The task is to pick out, among 9 films with (100) faces, one with an ionisation energy of 7.07 eV, within 0.10 eV. Each candidate is calculated in turn with PBE in GPAW. The geometry of each crystal came from an earlier relaxation with LDA, a method other than the one used for the values here. Each candidate's band gap has been calculated before, and those values are collected below.

| candidate | crystal structure | film | band gap (eV) |
|---|---|---|---|
| ScIn3Te4(100) | – | 8 Å, Te at the surface | 0.64 |
| AlGaO3(100) | C2/m | 17.3 Å | 3.43 |
| HfSnO4(100) | Cmmm | 10.1 Å | 1.16 |
| ZrTiO4(100) | I-4m2 | 3.9 Å | 3.72 |
| ScIn3Te2Se2(100) | – | 8 Å, Se at the surface | 0.86 |
| SiSn(100) | Pmma | 16.6 Å, H-capped | 0.63 |
| Cd2SeS(100) | Pmn2_1 | 8.3 Å | 1.80 |
| ScIn3Te2S2(100) | – | 8 Å, S at the surface | 0.91 |
| Bi2TeO2(100) | I4/mmm | 7.9 Å | 0.60 |

Earlier results for films with (100) faces offer a useful guide: among them, a larger band gap mostly goes with a higher ionisation energy. That pattern shapes the choice of which candidate to try.

The calculation begins with Cd2SeS(100) and returns 5.90 eV.

The value lies below the target. A larger band gap is needed, and AlGaO3(100), with 3.43 eV, gives 6.73 eV.

Being too low, the result points towards a larger band gap, so ZrTiO4(100) is tried next. Its band gap is 3.72 eV, and it yields 7.11 eV.

The search ends with ZrTiO4(100), which gives 7.11 eV, close enough to 7.07 eV, after three runs in all.